Which of 12 sheets that contain chlorine has an ionisation energy of 6.96 eV, within 0.07 eV? To answer this, we run r2SCAN+rVV10 calculations in the unnamed plane-wave code, one candidate at a time.

Each candidate's mean nearest-neighbour distance is known from earlier calculations. The values are as follows.

```
candidate,form,mean nearest-neighbour distance (Å)
LiBiBr2Cl2,3 layers,2.6770
MgCl2,single layer,2.4999
NiCl2,single layer,2.3891
ZnCl2,single layer,2.4549
Sc2CCl2,2 layers,2.4310
NiHgCl4,single layer,2.4549
CrClO,2 layers,2.0881
CoCl2,4 layers,2.4282
MnNiCl4,single layer,2.4284
MnCl3,2 layers,2.2771
CdNiCl4,single layer,2.4507
MgNiCl4,single layer,2.4206
```

To choose the next candidate, I rely on earlier results for sheets that contain chlorine: those with a larger mean nearest-neighbour distance mostly have a higher ionisation energy. Our first calculation treats NiHgCl4 and gives an ionisation energy of 7.50 eV. Since the last value is too high, the next candidate is NiCl2, with a smaller mean nearest-neighbour distance of 2.3891 Å. We obtain 7.26 eV. The last two results suggest, by a straight line, a mean nearest-neighbour distance of about 2.3069 Å for the target. Among the candidates left, MnCl3 (2.2771 Å) is nearest, and its result is 6.98 eV. The search stops here, after three runs, because this crystal meets the target closely enough.